### Selection of a crystal with a target maximum zone-centre phonon frequency without LO shift from crystals that contain aluminium

Calculations with SG4 in VASP 6.6.1 were performed for one candidate at a time, in order to identify among 11 crystals that contain aluminium one whose maximum zone-centre phonon frequency without LO shift is 754.9 cm⁻¹, within 10.0 cm⁻¹. Earlier calculations have provided the volume per atom for each candidate. These values are given below.

```
candidate     structure  volume per atom (Å³)
Sc2AlGa          P4/mmm                  18.5
AlCuTe2          Pmn2_1                  26.9
Al2SbAs             R3m                  25.8
AlAgSeS      I2_12_12_1                  22.2
LaAlO3             R-3c                  10.7
Al4GaSb2As3       I-4m2                  25.0
Al4GaAs3N2        I-4m2                  17.0
AlAgTe2           P-4m2                  29.8
AlGa               Cmcm                  17.9
AlAgO2             R-3m                  10.9
AlAuSeS      I2_12_12_1                  21.8
```

For crystals that contain aluminium, earlier results indicate that the maximum zone-centre phonon frequency without LO shift is mostly lower where the volume per atom is larger. This was taken into account when the candidates were chosen.

The calculation for AlAuSeS, taken first, gave 414.0 cm⁻¹.

This result is too low, so a candidate with a smaller volume per atom was taken next: LaAlO3, with a volume per atom of 10.7 Å³. It gave 755.9 cm⁻¹.

This crystal was therefore identified as the one sought, after two runs.